Worked solution: a target minimum direct gap among crystals of space group Pmn2_1

Problem: which of 13 crystals of space group Pmn2_1 has a minimum direct gap of 1.718 eV, within 0.060 eV? I calculate the minimum direct gap with r2SCAN+D3(BJ) in VASP, one candidate at a time. Here is the volume per atom of each candidate as known from earlier calculations.

| candidate | volume per atom (Å³) |
|---|---|
| SnO | 19.2 |
| W2SeS3 | 18.6 |
| Bi2S2ICl | 28.4 |
| SiCN2 | 8.9 |
| Bi2IClO2 | 22.8 |
| Bi2Se2ICl | 30.8 |
| Sb4Se3S3 | 26.1 |
| BiSbS2I2 | 30.6 |
| CdSe4S | 31.8 |
| AlInAs2 | 25.1 |
| AlSbAs2 | 27.7 |
| Mo2Se3S | 19.8 |
| In2TeSe | 32.9 |

I choose using a trend from earlier results for crystals of space group Pmn2_1: where the volume per atom is larger, the minimum direct gap is mostly smaller.

For In2TeSe, my first candidate, I obtain 0.727 eV. To bring the value up I need a smaller volume per atom, so I calculate Mo2Se3S (19.8 Å³) and find 1.382 eV. Too low. I move to a smaller volume per atom and choose W2SeS3 (18.6 Å³), which gives 1.615 eV. The value is too low, so the next candidate is SiCN2, with a smaller volume per atom of 8.9 Å³. It yields 2.712 eV. After four runs, the results and the rule that guided the search place the wanted crystal at a volume per atom between 8.9 Å³ and 18.6 Å³. None of the candidates I have not yet tried has a volume per atom in that range, so the search ends without a match. The closest result I obtained was that of W2SeS3, at 1.615 eV.